# The share of Se replaced by S at which MgSe (wurtzite) attains a prescribed lattice parameter a

The lattice parameter a of MgSe (wurtzite) is to be brought to 4.210 Å, within 0.001 Å, by choosing the share of Se replaced by S. Calculations use PBEsol in VASP. Only the settings 0, 2.78, 4.17 and 6.25 % are available for calculation.

The search starts at 6.25 %, which gives 4.207 Å.

A value that is too low at the end of the range leaves only one direction open. This was the case for the first run. The next run used 4.17 %. The calculation gave 4.211 Å.

This result matches the target of 4.210 Å within the tolerance. The search ends here, after two runs.